# Which pressure gives the target minimum direct gap for YNbO4 (P2_1)

Using CP2K with PBE, I looked for the pressure at which the minimum direct gap of YNbO4 (P2_1) came to 2.727 eV, allowing a deviation of 0.010 eV. I used structures that had been relaxed beforehand with PBEsol. The set of settings open to calculation was 0, 1.5, 3 and 6 GPa, and nothing else.

The starting point was 0 GPa, and the run there gave 2.887 eV. The result from the first run, made at an end setting, was too high. Because no setting existed past that end, the search could only continue in one direction, and 1.5 GPa gave 2.803 eV.

Drawing a straight line through the last two results put the target at roughly 2.9 GPa, so I ran the closest available setting, 3 GPa. It gave 2.721 eV. Since that was close enough to 2.727 eV, no further runs were needed.

All runs mentioned so far are collected below in the order they were carried out.

| pressure (GPa) | minimum direct gap (eV) |
|---|---|
| 0 | 2.887 |
| 1.5 | 2.803 |
| 3 | 2.721 |